The task is to find the biaxial strain in the (001) plane that brings the band gap of NaC (I4_1/acd) to 6.458 eV, within 0.007 eV. Each run is a calculation with GLLB-SC in GPAW 26.7.0. The crystal structures had been relaxed beforehand with PBE. Runs are possible at 0, +0.75, +1.5 and +2.25 %, and at no other setting.

At +1.5 %, the starting point, the value is 6.498 eV.

This is too high. One run does not show which way to go. A second run is therefore made at +0.75 %. It gives 6.454 eV.

The result is close enough to 6.458 eV. The search is complete after two runs.

An interpolation between the runs places the exact value of 6.458 eV at about +0.818 %.